**Choice of strain along [001] under uniaxial stress for a target density of TiCrN2 (P4/mmm)**

Target: a density of 5.66 g/cm³ for TiCrN2 (P4/mmm), within 0.01 g/cm³. The strain along [001] under uniaxial stress is varied, and each run is calculated with r2SCAN in VASP 6.6.1. Calculations are available only at 0, +1.2, +2.4 and +3.6 %.

The run at 0 % comes first and gives 5.72 g/cm³. The current value is too high, and stretching a crystal usually lowers its density. The search therefore moves to +1.2 %, which yields 5.68 g/cm³.

The change went the right way but fell short, so the next run is at +2.4 %, giving 5.63 g/cm³. No available setting reaches the target of 5.66 g/cm³ within tolerance. The results for the neighbouring settings +1.2 % and +2.4 % bracket it, but neither is close enough. The closest is +1.2 %, with 5.68 g/cm³, and a straight line between the two results reaches the target at about +1.7 %.